The aim is to identify, among 14 crystals that contain scandium, one with an effective electron mass of 2.613 mₑ within 0.100 mₑ. The candidates are calculated one after the other with PBEsol in SIESTA 5.4.2. The structures used here had previously been relaxed with r2SCAN. The table below lists the minimum direct gap of the candidates, as obtained in earlier calculations.

```
candidate           minimum direct gap (eV)
YSc3Al2O9 (P3m1)                       3.06
Sc4InN5 (I4/m)                         1.42
Sc4In3N7 (C2/m)                        0.90
ScIn3C3 (P6_3/mmc)                     0.49
ScInN2 (P3m1)                          1.50
ScAlGa2O6 (P-6m2)                      2.57
ScNbO4 (Cmmm)                          2.11
ScGaO3 (Pnma)                          4.26
LuScSi2O7 (C2/c)                       4.39
NaLiSc2Hf4O12 (Pm)                     4.00
ScInO3 (R3m)                           2.13
LaScTa2O8 (P2)                         4.00
LuScO3 (R3m)                           3.31
ScAlO3 (R3c)                           4.74
```

Among crystals that contain scandium, earlier results indicate that the effective electron mass is mostly larger where the minimum direct gap is larger. The candidates are selected with this in mind.

1. The calculation is first performed for LaScTa2O8, yielding an effective electron mass of 2.198 mₑ.
2. This result is too low, so a crystal with a larger minimum direct gap is taken next: ScAlO3, with a minimum direct gap of 4.74 eV. It gives 2.741 mₑ.
3. From a straight line through the two most recent results, a minimum direct gap of about 4.57 eV is expected to meet the target. The next candidate is LuScSi2O7, whose minimum direct gap of 4.39 eV comes closest, and the result is 2.586 mₑ.

Since this value lies within the tolerance, the crystal is identified as the one that was sought, three runs having been made in all.